The aim was to find the biaxial strain in the (001) plane at which the band gap of Nb2Pd3Se8 (Pbam) reached 0.721 eV, within 0.006 eV. Each run was an r2SCAN calculation in VASP 6.6.1. Only -2, -1, 0, +1 and +2 % were available as settings for the runs.

The search began at 0 %, which gave 0.707 eV. Since the result was too low and a single run did not show the direction, −2 % was tried next. The value there was 0.620 eV.

The step had been in the wrong direction. A run at +2 %, on the opposite side, gave 0.745 eV. A linear estimate from the last two runs put the target at about +1.2 %, so the next run was at +1 %, the closest setting available. It gave 0.725 eV. That value was close enough to 0.721 eV, and the search stopped there, having taken four runs.